## Locating a crystal with a given mean nearest-neighbour distance among crystals of space group Pm

A mean nearest-neighbour distance of 2.6725 Å is wanted, within 0.0300 Å. The candidates are 14 crystals of space group Pm. Each is calculated in turn, with SevenNet-l3i5 in SevenNet. For each candidate, the mean atomic mass is known in advance. The values are as follows.

| candidate | mean atomic mass (u) |
|---|---|
| Mn2Cd4Te3Se3 | 98 |
| Ni3PtSi3Ge | 66 |
| NbSi5SnC5 | 34 |
| ZrGe2SnO6 | 45 |
| Ta2WCN2 | 98 |
| Ba3SrZr4O12 | 53 |
| Al2Ga3InN6 | 38 |
| Ga4In2Sb3As2P | 88 |
| V3Al3N8 | 25 |
| AlGa3In4As2P6 | 64 |
| MnCoBi2Sb2 | 129 |
| Pd2PtRuSi4 | 78 |
| Zr2CoCu | 76 |
| PdPtSi | 110 |

The choice is guided by earlier results for crystals of space group Pm. In these, a higher mean atomic mass mostly went with a larger mean nearest-neighbour distance.

First, Ga4In2Sb3As2P is calculated. The result is 2.5570 Å.

The value is too low. The next candidate, Mn2Cd4Te3Se3, has a higher mean atomic mass (98 u). For it, 2.6744 Å is obtained.

This crystal meets the requirement. The search is finished after two runs.